**Locating a prescribed minimum direct gap within a set of crystals of space group Pmm2**

We seek a crystal with a minimum direct gap of 2.100 eV, within 0.100 eV, among 8 crystals of space group Pmm2. Each candidate is calculated in turn with HSE06@PBE, using GPAW. The atomic positions and cell shapes had been optimised with PBEsol in advance.

The candidates and their known mean atomic masses are listed below.

| candidate | mean atomic mass (u) |
|---|---|
| MgHgTeSe | 108 |
| BaCaZr2O6 | 46 |
| BeCdSeS | 58 |
| Al4SbAs3 | 57 |
| BeCdTeSe | 82 |
| AlTlAsP | 84 |
| Mg3ZnSeS3 | 39 |
| ZrSnPb2O6 | 72 |

For crystals of space group Pmm2, the minimum direct gap has mostly decreased as the mean atomic mass increased in earlier results. The choice of the next candidate follows this pattern.

1. The calculation begins with AlTlAsP and yields 0.751 eV.
2. The value falls short of the target, so the search moves to a lower mean atomic mass. The next candidate, Al4SbAs3, has 57 u. It yields 1.470 eV.
3. The target lies above this value. The next crystal should have a lower mean atomic mass, and BaCaZr2O6, at 46 u, is chosen. Its result is 5.521 eV.

The search ends without a match. The results so far and the rule that guided the search put the mean atomic mass of the wanted crystal between 46 u and 57 u. None of the untried candidates falls in that range. The closest result was that of Al4SbAs3, at 1.470 eV.